## Si3Ge3N8 (P-6): determination of the share of Si replaced by Sn required for a specified band gap

This memo sets out a search for the share of Si replaced by Sn giving Si3Ge3N8 (P-6) a band gap of 2.6 eV within 0.1 eV, using HSE06 calculations in the unnamed code. The geometries used here are those obtained from an earlier relaxation with PBE. The settings that can be calculated are 0, 33.3, 66.7 and 100 %. Values in between cannot be run.

The initial run was made at 100 % and gave 1.8 eV. The initial run was made at a limit of the range, and its value is below the target. With only one side left to explore, the next run is 33.3 %. The result is 3.4 eV. A straight line through the last two runs suggests 67 %. The nearest setting that can be used is 66.7 %, giving 2.6 eV. The value falls within tolerance, which concludes the search after three runs.